At which share of Se replaced by S does the density of Gd2SeO2 (P-3m1) attain 7.66 g/cm³, within a tolerance of 0.02 g/cm³? This question is addressed by PBE calculations in VASP. In the present work, only the settings 0, 25, 50, 75 and 100 % were accessible to calculation.

An initial calculation at 75 % yields 7.37 g/cm³. The value lies below the target. To establish the direction of change, a second run at 100 % is made, giving 7.25 g/cm³. The straight line through the preceding two runs meets the target at roughly 15 %. At the nearest available setting, 25 %, the result is 7.61 g/cm³. The change was in the correct direction yet insufficient. Continuing to 0 % yields 7.73 g/cm³. The search concludes without a suitable setting. Between the neighbouring settings 0 % and 25 % the result passes through the target of 7.66 g/cm³, yet neither value is within the tolerance. Of the two, 25 % comes closest, with 7.61 g/cm³, and a linear estimate places the target at roughly 15 %.

The runs described above are listed below in the order in which they were carried out.

```
share replaced (%)  density (g/cm³)
75                             7.37
100                            7.25
25                             7.61
0                              7.73
```